At which strain along [0001] under uniaxial stress does ZrTa3AlC5 (R3m) attain a density of 10.67 g/cm³ within 0.01 g/cm³? I address this question with MACE-MPA-0 in MACE. Calculations were feasible at -2.25, -1.5, -0.75 and 0 % and at no other setting.

I start at 0 % and obtain 10.59 g/cm³. At this point my result was too low. It is known that stretching a crystal usually lowers its density, so the next setting I chose was -0.75 %, and it yielded 10.63 g/cm³.

A linear estimate from the last two points gives about -1.50 %. I therefore run at -1.5 %, the nearest available setting, and get 10.67 g/cm³. This matches the target of 10.67 g/cm³ within the tolerance, so I stopped the search after three runs.

Below, the runs appear in the order of their execution.

```
strain (%)	density (g/cm³)
0	10.59
-0.75	10.63
-1.5	10.67
```